# Finding the pressure that gives MoP (WC type) a chosen basal-plane product of resistivity and mean free path

For MoP (WC type), we want the pressure that gives a basal-plane product of resistivity and mean free path of 12.638 ×10⁻¹⁶ Ω m² within 0.030 ×10⁻¹⁶ Ω m². Calculations with PBE in VASP settle this. Only the settings 0, 4, 8 and 16 GPa are available for runs.

Our first run is at 0 GPa. It yields 12.755 ×10⁻¹⁶ Ω m². Since the first run already used a setting at the edge of the range and gave too high a value, only one direction is left. The run with 8 GPa gives 12.447 ×10⁻¹⁶ Ω m². A linear estimate from the last two runs puts the target near 3.0 GPa. We run at 4 GPa, the closest setting available, and get 12.635 ×10⁻¹⁶ Ω m². This result is close enough to 12.638 ×10⁻¹⁶ Ω m², so we stop here.